This search looked for a shear modulus of 36 GPa, within 2 GPa, among 15 crystals of space group P6_3mc. The shear modulus was computed candidate by candidate with SevenNet-0 in SevenNet.

The table below records the volume per atom of each candidate, taken from earlier calculations.

| candidate | volume per atom (Å³) |
|---|---|
| ZrSi2C3 | 12.315 |
| Zn2CuO3 | 12.185 |
| CaIn2SbP | 29.267 |
| MnFe4W | 11.849 |
| CaGaAsO | 19.724 |
| WSiC2 | 11.581 |
| SiC | 10.496 |
| Y2AlN3 | 16.091 |
| ScNbInC | 17.011 |
| VMnFe4 | 11.726 |
| CaHgSO | 20.530 |
| NbSiC2 | 12.334 |
| LaNbInC | 19.728 |
| YNbInC | 18.593 |
| TiNbInC | 15.636 |

The choice of candidates followed a trend seen in earlier results for crystals of space group P6_3mc: where the volume per atom was larger, the shear modulus was mostly lower.

The search began with MnFe4W, which gave 72 GPa. Since the value exceeded the target, YNbInC was chosen for its larger volume per atom of 18.593 Å³. Its result was 36 GPa. This was the crystal sought, and the search for 36 GPa ended after two runs.